## Searching crystals of space group P312 that contain oxygen for a desired formation energy

Among 9 crystals of space group P312 that contain oxygen, we look for one with a formation energy of −2.284 eV/atom, within 0.050 eV/atom, calculating the formation energy with r2SCAN in GPAW for one candidate at a time.

For guidance we list the known mean atomic mass of each candidate:

```
candidate	mean atomic mass (u)
CaTiMoO6	31
CdMoSiO6	37
CdMoSnO6	47
Si3GeO8	24
PbSbAsO6	56
HfGeO4	53
Zr6CO	72
SrGeTeO6	43
HfCdMoO6	54
```

Earlier work on crystals of space group P312 that contain oxygen shows that their mean atomic mass and formation energy mostly rise together: a higher mean atomic mass tends to mean a higher formation energy. This informs our choice. For CaTiMoO6, the first candidate, we obtain −2.834 eV/atom. Being below the target, this calls for a candidate with a higher mean atomic mass. CdMoSnO6, at 47 u, gives −1.752 eV/atom. From a linear estimate based on the last two results, the target corresponds to a mean atomic mass near 39 u. The closest remaining candidate is CdMoSiO6 (37 u), which yields −2.110 eV/atom. In short, the search comes up empty. Judging by the results so far and the rule we followed, the wanted crystal should have a mean atomic mass between 31 u and 37 u, but the candidates not yet computed all lie outside this range. The closest value we obtained was −2.110 eV/atom, for CdMoSiO6.